This entry determines the biaxial strain in the (001) plane at which AlAs (zinc blende) attains a density of 3.88 g/cm³, within a tolerance of 0.01 g/cm³. The calculations use LDA and were run in CP2K. Only the settings -2.25, -1.5, -0.75 and 0 % are accessible to calculation.

A first calculation at 0 % yields 3.79 g/cm³. At this stage the result is too low. It is known that stretching a crystal usually lowers its density, and the search therefore moves to −0.75 %, where the value is 3.82 g/cm³.

A linear estimate from the last two results places the target near −2.25 %. The run is therefore made at −2.25 %, the closest setting available, and yields 3.88 g/cm³. The deviation from the target is within the tolerance, and the search ends here.

All runs discussed in this entry are summarised in the table below, in chronological order.

| strain (%) | density (g/cm³) |
|---|---|
| 0 | 3.79 |
| −0.75 | 3.82 |
| −2.25 | 3.88 |